We want the pressure at which the mean nearest-neighbour distance of AgCl (rock salt) comes to 2.743 Å, give or take 0.002 Å, and we are finding it with PET-OMat-S+D3(BJ) in UPET. Only 0, 0.5, 1, 1.5 and 2 GPa are open to us as settings for the runs.

First up is the run at 0 GPa, which gives 2.752 Å. So far the result is too high. Since pressure usually brings the atoms closer together, we moved to 1 GPa next, and that gave 2.734 Å. Following a straight line through the last two runs, the target should be near 0.50 GPa. At 0.5 GPa, the nearest setting available, we get 2.743 Å. We are now within the tolerance of the target, so no further runs are needed. In total the search took three runs.